Sought is a crystal among 12 crystals that contain zinc whose maximum zone-centre phonon frequency without LO shift lies within 9 cm⁻¹ of 140 cm⁻¹. Calculations use optB88-vdW in CP2K, one candidate after another.

The mean nearest-neighbour distance of each candidate is known from earlier calculations:

| candidate | structure | mean nearest-neighbour distance (Å) |
|---|---|---|
| Zn3HgSeS3 | P3m1 | 2.41 |
| ZnSnAs2 | P-4m2 | 2.55 |
| ZnNi | CsCl type | 2.51 |
| ZnCu2PbS4 | I-42m | 2.38 |
| ZnInAsSe | R3m | 2.54 |
| KZnBi | P4/nmm | 3.15 |
| ZnGeN2 | R3m | 1.90 |
| ZnPbSe2 | P3m1 | 2.62 |
| YZn | CsCl type | 3.09 |
| HfZn | CsCl type | 2.86 |
| LiZnP | half-Heusler | 2.50 |
| ZnCdSe2 | R3m | 2.54 |

Among crystals that contain zinc, a larger mean nearest-neighbour distance has mostly gone with a lower maximum zone-centre phonon frequency without LO shift in earlier results, so the search uses this as a guide. Starting with ZnCdSe2, the result is 201 cm⁻¹. That is too high, so a crystal with a larger mean nearest-neighbour distance comes next: ZnPbSe2, with a mean nearest-neighbour distance of 2.62 Å. It gives 208 cm⁻¹. With ZnPbSe2, the result moved away from the target, which the rule of thumb did not predict. Mean nearest-neighbour distance is not everything, and the search continues. Since the value is too high, the search moves to a larger mean nearest-neighbour distance. The choice is HfZn (2.86 Å), which gives 157 cm⁻¹. Drawing a straight line through the last two results gives a mean nearest-neighbour distance of about 2.94 Å for the target. Next, then, is YZn (3.09 Å), with 137 cm⁻¹. That matches the target of 140 cm⁻¹, and the search stops after four runs.